At which number of layers does BN (R3m) have a minimum direct gap of 4.08 eV, within 0.03 eV? To be answered by rev-vdW-DF2 calculations in Quantum ESPRESSO. Runs are available only at 1, 2, 3 and 5 layers.

Initial setting 2 layers, result 4.50 eV. High by more than the tolerance. Second point at 3 layers: 4.36 eV. Right direction, not far enough. Next at 5 layers: 4.09 eV. This is within the tolerance around the target of 4.08 eV, so the search ends here after three runs.